### Solution sheet: density of states near the Fermi level of crystals of space group I4mm

The candidates are 11 crystals of space group I4mm. The goal is a density of states near the Fermi level of 0.313 states/eV per atom, within 0.005 states/eV per atom. We calculate the density of states near the Fermi level of one candidate after another, with AM05 in VASP.

The table below gives the known mean atomic mass of each candidate.

```
candidate  mean atomic mass (u)
CaIrSi3                   63.31
BaGa3Pt                  108.32
ScIrSi3                   64.29
SrGa3Pt                   98.37
GaCuSn                    83.99
AlCuSn                    69.75
LaIrSi3                   83.08
CdIrSi3                   77.78
MgGa3Pt                   85.71
InCuSn                    99.03
LaGa3Pt                  108.63
```

For crystals of space group I4mm, those with a higher mean atomic mass mostly have a higher density of states near the Fermi level. This guides the choice.

First candidate: LaGa3Pt. Result: 0.450 states/eV per atom. This is too high, so we need a lower mean atomic mass. ScIrSi3 has 64.29 u. Its result is 0.316 states/eV per atom. This crystal matches the target. The search ends.